# Choice of a crystal among crystals of two elements by transverse speed of sound

Of 15 crystals of two elements, one is sought whose transverse speed of sound comes to 3.306 km/s, within 0.100 km/s. Each candidate is calculated in turn with PET-MAD-S 1.6 in UPET 0.3.1. The mean atomic mass of each candidate is already known:

\begin{tabular}{lrr}
\hline
candidate & structure & mean atomic mass (u) \\
\hline
SiGe5 & P-3m1 & 65 \\
RuSi & P2\_13 & 65 \\
SiC5 & P-3m1 & 15 \\
GeSn & NiAs type & 96 \\
BaPt2 & cubic Laves & 176 \\
Ti3Ru & Cmcm & 61 \\
Ag3Au2 & R-3m & 144 \\
NaPb3 & Cu3Au type & 161 \\
Sc4C3 & R-3m & 31 \\
MgTe & rock salt & 76 \\
TiO2 & C2/c & 27 \\
OsPb & P2\_13 & 199 \\
AuGe2 & fluorite & 114 \\
CuTe & zinc blende & 96 \\
WGe2 & I4/mmm & 110 \\
\hline
\end{tabular}

For crystals of two elements, earlier results link a higher mean atomic mass to a lower transverse speed of sound in most cases. The choice of the next candidate follows this trend. The first candidate is NaPb3, with a transverse speed of sound of 1.136 km/s. The value is too low. With a lower mean atomic mass of 110 u, WGe2 is next and gives 3.375 km/s. This is the crystal that was looked for, and the search stops here.